To find the strain along [11-20] under uniaxial stress that brings the volume per atom of LaH2F (P6/mmm) to 17.519 Å³ (within 0.020 Å³), a series of PW91 calculations was run in GPAW. Runs are available only at -3, -2, -1 and 0 %.

A first calculation at -3 % returns 17.271 Å³. At this stage the value is too low. Given that stretching a crystal usually gives it more volume, -1 % is the setting to try. It returns 17.509 Å³. Since this is within tolerance, the search ends after two runs.